At which biaxial strain in its plane does the band gap of GaIn3Se3S (single layer) reach 1.574 eV, to within 0.040 eV? Calculations with PBEsol in VASP 6.6.1 answer this. Geometries come from an earlier relaxation with PBE. The choice is restricted to -2.4, -1.2, 0, +1.2 and +2.4 %.

The first run, at 0 %, gives 1.454 eV. That is too low, and one run does not show which way to go. A second run at −2.4 % gives 1.849 eV. Drawing a straight line through the last two results puts the target near −0.7 %. At −1.2 %, the nearest available, the value is 1.659 eV. No available setting reaches 1.574 eV within the tolerance. The target sits between the neighbouring settings −1.2 % and 0 %, and a straight line between their results meets it at about −0.7 %. The nearer of the two is −1.2 %, which gives 1.659 eV.